This search looks for the share of Ba replaced by Ca at which the mean nearest-neighbour distance of Ba2PdO3 (Immm) hits 2.189 Å to within 0.008 Å, using PBEsol as implemented in VASP. The setup allows runs at 0, 25, 50, 75 and 100 % and at nothing in between.

Our first setting is 100 %. It gives 2.072 Å.

Because the first run already used an extreme setting and its value was too low, the search can only move in one direction. We tried 75 % next, which gives 2.113 Å.

A straight line through the last two runs reaches the target at about 29 %. The nearest setting we can use is 25 %, and it gives 2.186 Å.

This is within the tolerance, and the search is complete after three runs.